Finding the right strain along [0001] under uniaxial stress for a chosen band gap in MgZnO2 (R-3m)

At which strain along [0001] under uniaxial stress does the band gap of MgZnO2 (R-3m) reach 2.80 eV, give or take 0.02 eV? Calculations with r2SCAN+rVV10 in VASP can answer that. The structures themselves were not relaxed in these calculations. That step had been done earlier with PBE. Only 0, +1.5, +3 and +4.5 % are available as settings for the runs.

We start at 0 % and get 3.05 eV. The opening run sat at one end of the range of settings, and its value was too high. With only one direction left to explore, we move to +1.5 %, which produces 2.96 eV.

Drawing a straight line through the last two results puts the target near +4.2 %. We take +4.5 %, the closest setting on offer, and get 2.75 eV. Since the runs at +1.5 % and +4.5 % bracket the target, we try +3 %, which lies between them, and get 2.86 eV. The target of 2.80 eV turns out to lie in a gap between two neighbouring settings, +3 % and +4.5 %. Neither result is within the tolerance, so no setting qualifies. The closer one is +4.5 %, with 2.75 eV, and a straight-line estimate between them places the target at about +3.8 %.

For reference, here are all the runs, in the order they were carried out.

```json
[
  {"strain (%)": 0, "band gap (eV)": 3.05},
  {"strain (%)": 1.5, "band gap (eV)": 2.96},
  {"strain (%)": 4.5, "band gap (eV)": 2.75},
  {"strain (%)": 3, "band gap (eV)": 2.86}
]
```